There are 14 crystals that contain strontium to choose from, and the aim is an elastic constant C12 of 35.24 GPa, within 4.00 GPa. Each candidate's elastic constant C12 is computed separately at the PBEsol level in VASP 6.6.1. Previous calculations provide the formation energy for all of the candidates. These values are given below.

| candidate | formation energy (eV/atom) |
|---|---|
| BaSrNb2O6 (Fm-3m) | -2.9918 |
| Sr2MnFeO6 (P4/mmm) | -2.2275 |
| SrZnO2 (R-3m) | -2.0484 |
| BaSrSn (half-Heusler) | -0.5883 |
| BaSrTi2O6 (Fm-3m) | -3.2428 |
| SrTe (rock salt) | -1.7348 |
| SrTaO3 (cubic perovskite) | -2.9847 |
| SrLi2GeS4 (I-42m) | -1.2844 |
| KSr2AsBr2 (P-6m2) | -1.6166 |
| Sr2LuFeO6 (Fm-3m) | -2.5763 |
| SrAgO2 (P4/mmm) | -1.5845 |
| SrZn2P2 (P-3m1) | -0.7006 |
| SrAl2Si2 (P-3m1) | -0.3041 |
| BaSr2Hf3O9 (P4/mmm) | -3.4791 |

In earlier results for crystals that contain strontium, the formation energies and elastic constants C12 have mostly moved in opposite directions, a higher formation energy usually meaning a lower elastic constant C12. The selection follows this pattern.

Starting with BaSrTi2O6, one obtains an elastic constant C12 of 107.63 GPa. As the result exceeds the target, the next candidate should have a higher formation energy. SrAgO2, with -1.5845 eV/atom, yields 115.45 GPa. That SrAgO2 moves the result away from the target indicates that the formation energy is only a partial guide. The search is continued. The next candidate, BaSrSn, has a higher formation energy, namely -0.5883 eV/atom, since the last result was too high. Its value is 13.03 GPa. The two most recent results, taken as lying on a straight line, indicate a formation energy of approximately -0.8043 eV/atom. SrZn2P2, with -0.7006 eV/atom, is closest to this and yields 35.53 GPa. As the value lies within the tolerance of the target, this crystal is the one sought, found after four runs.